### Finding the thickness of a film with (10-10) faces that gives Hf (hcp) a target density of states near the Fermi level

At what thickness of a film with (10-10) faces does the density of states near the Fermi level of Hf (hcp) come to 1.177 states/eV per atom, within 0.020 states/eV per atom? To find out, we ran PBEsol calculations in GPAW 26.7.0 at several settings. Runs are only possible at the following settings: 5.5, 8.2, 11 and 13.7 Å.

The first run, at 8.2 Å, gives 1.285 states/eV per atom. Since the value is too high and one point alone gives no direction, we try 11 Å next, which yields 1.274 states/eV per atom.

The value changed the right way but fell short, so we push on to 13.7 Å, which yields 1.181 states/eV per atom. This lies within the tolerance of the target, so the search ends here, after three runs.

Below, each run mentioned in the text appears once, in the same order as it was made.

```
thickness (Å)  DOS within 0.2 eV of the Fermi level (states/eV per atom)
8.2                                                                1.285
11                                                                 1.274
13.7                                                               1.181
```